For AlBPN (P3m1), the biaxial strain in the (0001) plane is sought at which the mean nearest-neighbour distance comes to 1.7486 Å, within 0.0010 Å. Each run is a calculation with r2SCAN in VASP. The set of settings at which calculations were possible is limited to -3, -2, -1 and 0 %.

At 0 %, the initial run yields 1.7724 Å. The value obtained so far is too high. Since stretching a crystal usually moves its atoms apart, the next run uses -1 %, which gives 1.7649 Å. A straight line through the last two results reaches the target at about -3.2 %. The nearest available setting is -3 %, which gives 1.7490 Å. The target is thus reached within the tolerance, and the search ends here.